Pressure and the density of LaLuAl2O6 (I-42m)

Target: a density of 7.417 g/cm³ ± 0.020 g/cm³ for LaLuAl2O6 (I-42m), by adjusting the pressure. Calculations: PBE, Quantum ESPRESSO 7.5. Runs are restricted to 0, 3, 6 and 12 GPa, and no other settings can be requested.

The first run, at 6 GPa, gives 7.522 g/cm³. Pressure raises the density. With the value so far too high, the search continues at 0 GPa, which yields 7.303 g/cm³. A straight line through the last two runs reaches the target at about 3.1 GPa. The nearest available setting is 3 GPa, which gives 7.415 g/cm³. The result lies within the tolerance, and the search ends after three runs.